**Picking a crystal with a set effective electron mass from crystals of three elements**

Among 10 crystals of three elements, which one reaches an effective electron mass of 0.32 mₑ, within 0.02 mₑ? Candidates are calculated one by one with LDA in the unnamed code.

Here is the minimum direct gap for each candidate, taken from earlier calculations:

```
candidate,structure,minimum direct gap (eV)
AlIn3P4,P-43m,1.23
ZrSiC2,P6_3mc,0.60
ZnBe5O6,Cm,4.59
WSnO5,I4mm,2.38
NbInO4,Cmmm,2.09
Al2AsP,P3m1,2.06
Li8GeO6,P6_3cm,3.86
Ba2I2O,Ibam,2.89
Ga2AsP,R3m,1.03
Li8SnO6,P6_3cm,2.52
```

Going by earlier results for crystals of three elements, those with a larger minimum direct gap mostly have a larger effective electron mass. This guides which one to try.

First up is Ba2I2O, which gives 0.50 mₑ. With the last result too high, NbInO4 follows (minimum direct gap 2.09 eV, which is smaller), and it gives 0.67 mₑ. Here NbInO4 breaks the rule of thumb, moving away from the target, so more than minimum direct gap matters. With the last result too high, Ga2AsP follows (minimum direct gap 1.03 eV, which is smaller), and it gives 0.12 mₑ. A straight line through the last two results puts the target at a minimum direct gap of about 1.42 eV. Of those left, AlIn3P4 comes nearest (1.23 eV), and it gives 0.11 mₑ. Against expectation, AlIn3P4 lands further from the target, which shows that minimum direct gap isn't the only factor. With the last result too low, Al2AsP follows (minimum direct gap 2.06 eV, which is larger), and it gives 0.32 mₑ. Close enough: this is the crystal that was wanted.